This problem asks for the biaxial strain in the (0001) plane that brings the mean nearest-neighbour distance of GaInSe2 (P-6m2) to 2.527 Å, within 0.001 Å. Each run is an r2SCAN+D3(BJ) calculation in VASP 6.6.1. Only the settings -1.6, -0.8, 0, +0.8 and +1.6 % are available for the runs.

A first run is made at 0 %. It gives 2.539 Å.

The current value is too high. It is known that stretching a crystal usually moves its atoms apart, so the search continues with -1.6 %, which yields 2.527 Å.

This is within the tolerance, and the search ends here.